Target: a mean nearest-neighbour distance of 3.0830 Å for ZrHf (Cmmm), within 0.0020 Å. To get there, the pressure is changed and each run is calculated in VASP 6.6.1 with PBE. Calculations are limited to 0, 1.5, 3 and 4.5 GPa.

Beginning with 0 GPa, the value comes out at 3.0983 Å. Current value too high. As pressure usually brings the atoms closer together, 3 GPa is the setting to try now. It gives 3.0673 Å.

A straight line through the last two runs reaches the target at about 1.5 GPa. The nearest available setting is 1.5 GPa, which gives 3.0824 Å. With 3.0824 Å at 1.5 GPa, the search ends.